**Screening crystals that contain indium for a target bulk modulus**

Which of 13 crystals that contain indium has a bulk modulus of 178 GPa, within 5 GPa? The bulk modulus is calculated with PET-OMAD-S in UPET, one candidate at a time.

Earlier calculations give the formation energy of each candidate:

```
candidate	structure	formation energy (eV/atom)
AlIn3As2P2	R3m	-0.257
AlIn5As3P3	P3m1	-0.230
TiInAg2	Heusler	-0.041
Al2In2SbAs2P	C2	-0.264
YAlInN3	P-3m1	-0.873
Sc2Al3InN6	Cm	-1.216
In2AgSn2	I4/mmm	0.003
Al2InAuP4	Pmm2	-0.213
YSc2In2N5	R3m	-1.117
LaInGe	P6_3/mmc	-0.535
In3As2P	I-4m2	-0.196
In8SbAs6P	Pmm2	-0.173
ScAl2GaIn2N6	Cm	-0.862
```

Among crystals that contain indium, earlier results show that a higher formation energy mostly goes with a lower bulk modulus, and the choice follows this. For In3As2P, the first candidate, the bulk modulus is 56 GPa. That is too low, so a crystal with a lower formation energy is next: YSc2In2N5, whose formation energy is −1.117 eV/atom. It gives 178 GPa. This is the crystal that was looked for. It meets 178 GPa, and the search needed two runs.